Calculations with B3LYP in PySCF 2.15.1 were used to determine the biaxial strain in the (0001) plane for which MoSeS (P-6m2) reaches a minimum direct gap of 1.826 eV, within 0.020 eV. The geometries used here come from earlier relaxations with PBE+D3(BJ). The available runs are restricted to -0.75, 0, +0.75 and +1.5 %, and intermediate settings were not computed.

Starting at 0 %, we obtain 1.732 eV. Since the value is too low and one run cannot tell which way to go, we checked -0.75 % as well and found 1.838 eV. This lies within the tolerance around the target of 1.826 eV, so the search ends after two runs. Between the runs, an interpolation places the exact value of 1.826 eV at roughly -0.665 %.